### Minimum direct gap among crystals that contain tellurium

Target: minimum direct gap of 2.476 eV, tolerance 0.030 eV, among 10 crystals that contain tellurium. Minimum direct gap is computed per candidate, using r2SCAN in GPAW. These calculations start from structures relaxed with PBE. Candidates with their known mean atomic mass:

```
candidate,mean atomic mass (u)
Cd4Te3Se (P-43m),113.9
InTe (I4/mcm),121.2
SiTeO4 (Cmmm),36.6
SnPb3Te4 (P4/mmm),156.3
RuTe2 (Pa-3),118.8
Ga2Tl2Te3Se (Fmm2),126.2
K8Te3Se (Pm-3m),64.5
Mg2HgTe2Se (I-4m2),97.2
GaCuTe2 (I-42d),97.1
ZnCdHgTe3 (P3m1),126.9
```

Guide for the selection: in earlier results for crystals that contain tellurium, mean atomic masses and minimum direct gaps mostly move in opposite directions.

First candidate: SnPb3Te4. Minimum direct gap: 0.607 eV. This lies below the target. A crystal with a lower mean atomic mass is tried next: K8Te3Se, at 64.5 u. The result is 2.491 eV. The result is close enough to 2.476 eV, so this crystal is the one. Search finished.